Objective: the biaxial strain in the (0001) plane at which HgPbTeSe (P6_3mc) has a mean nearest-neighbour distance of 2.825 Å, to within 0.001 Å. Method: PBE+D3(BJ) as implemented in Quantum ESPRESSO. Calculations are available only at the following settings: 0, +0.8, +1.6 and +2.4 %.

The first setting, 0 %, yields 2.810 Å.
It is known that stretching a crystal usually moves its atoms apart. As the value so far is too low, the search moves to +0.8 %, which gives 2.818 Å.
The linear estimate is +1.50 %. The nearest setting, +1.6 %, is calculated next and gives 2.825 Å.
With this result inside the tolerance, the search concludes after three runs.